**Finding the biaxial strain in the (110) plane that gives SnSe (rock salt) the wanted mean nearest-neighbour distance**

Question: which biaxial strain in the (110) plane brings the mean nearest-neighbour distance of SnSe (rock salt) to 2.95 Å, within 0.01 Å? We use PBE calculations in GPAW to find out. Pick the setting from this list: -2.4, -1.2, 0, +1.2 and +2.4 %. Other values cannot be run.

Run 1 is at +1.2 %. We get 3.03 Å. The value so far is too high. Since stretching a crystal usually moves its atoms apart, we move to -1.2 %. It gives 2.99 Å. We draw a straight line through the last two results. It meets the target at about -3.6 %. We run at -2.4 %, the closest setting we have, and get 2.95 Å. This is close enough to 2.95 Å. We stop after three runs.

All runs are collected in the following table, in the order in which they were made.

```json
[
  {"strain (%)": 1.2, "mean nearest-neighbour distance (Å)": 3.03},
  {"strain (%)": -1.2, "mean nearest-neighbour distance (Å)": 2.99},
  {"strain (%)": -2.4, "mean nearest-neighbour distance (Å)": 2.95}
]
```